# Solution: picking one of the crystals of the CsCl type with a set Debye temperature

Problem: which of 10 crystals of the CsCl type has a Debye temperature of 120.8 K, within 8.0 K? The Debye temperature is calculated with SevenNet-l3i5 in SevenNet 0.13.0, one candidate at a time. Each candidate's mean atomic mass is listed here:

```
candidate,mean atomic mass (u)
RuSi,64.6
LiPd,56.7
AlCo,43.0
ScCd,78.7
TiRu,74.5
CoSn,88.8
TiCu,55.7
HfCu,121.0
VMn,52.9
TaNb,136.9
```

For crystals of the CsCl type, earlier results suggest that a higher mean atomic mass mostly comes with a lower Debye temperature. The candidates are picked with this in mind. First comes ScCd. Its Debye temperature is 206.7 K. Above the target: a higher mean atomic mass is needed, and HfCu, at 121.0 u, gives 220.5 K. The rule of thumb fails for HfCu, whose result moved away from the target. Since mean atomic mass does not settle it alone, the search goes on. To bring the value down, TaNb is taken next, since its mean atomic mass is higher (136.9 u). The result is 118.3 K. That matches the target of 120.8 K, and the search stops after three runs.